### The band gap across crystals of space group R-3: a search for a set value

Among 10 crystals of space group R-3, one with a band gap of 2.54 eV to within 0.10 eV is sought. Candidates are calculated one after another, using PBEsol+DMFT in w2dynamics. Structural relaxation preceded the calculations and was carried out with HSE06. DMFT describes the paramagnet at 600 K.

For each candidate, the mean atomic mass is known in advance. The values are as follows.

| candidate | mean atomic mass (u) |
|---|---|
| MgTiO3 | 24.03 |
| ZrNiO3 | 39.58 |
| CoSnO3 | 45.13 |
| La2MgMnO6 | 45.31 |
| MnSnO3 | 44.33 |
| La2TiInO6 | 53.65 |
| La2MnCdO6 | 54.12 |
| LiVO3 | 21.18 |
| ZrCoO3 | 39.63 |
| Ba2LaRuO6 | 61.06 |

Earlier results for crystals of space group R-3 show that those with a higher mean atomic mass mostly have a smaller band gap. This guides the choice of candidates.

Starting with Ba2LaRuO6, the calculated band gap is 1.16 eV. As the result lies below the target, CoSnO3 is chosen next for its lower mean atomic mass of 45.13 u. It yields 2.46 eV. This meets the target within the tolerance, and the crystal sought is thus identified.